# Biaxial strain in the (001) plane required for a target mean nearest-neighbour distance in Si2N2O (Cmc2_1)

For Si2N2O (Cmc2_1), the biaxial strain in the (001) plane is varied until the mean nearest-neighbour distance is within 0.001 Å of 1.668 Å. The runs use PET-OMat-S in UPET. The available settings are limited to -2.4, -1.2, 0, +1.2 and +2.4 %.

Starting at 0 %, the result is 1.677 Å. The value so far is too high. Since stretching a crystal usually moves its atoms apart, the next setting is -1.2 %, which gives 1.672 Å. The last two runs define a straight line that meets the target at about -2.2 %. Running at the nearest available setting, -2.4 %, gives 1.668 Å. The result lies close enough to the target of 1.668 Å, so no further run is needed.